The question is at which share of As replaced by Bi the maximum gap near the Fermi level of AlAs (zinc blende) reaches 1.33 eV, within 0.04 eV. I answered it with AM05 calculations in SIESTA. The geometries come from a prior relaxation with HSE06. We can only run the calculations at 0, 3.7, 6.25 and 12.5 %.

Starting at 0 % gives 1.49 eV.

With the first run at the limit of the range giving a value that was too high, every remaining setting lies on one side of it. Next in line was 6.25 %, which gave 1.18 eV.

Drawing a straight line through the last two results puts the target near 3.2 %. I ran the nearest setting, 3.7 %, and got 1.34 eV.

The target is met at 3.7 %, with 1.34 eV, after three runs in total.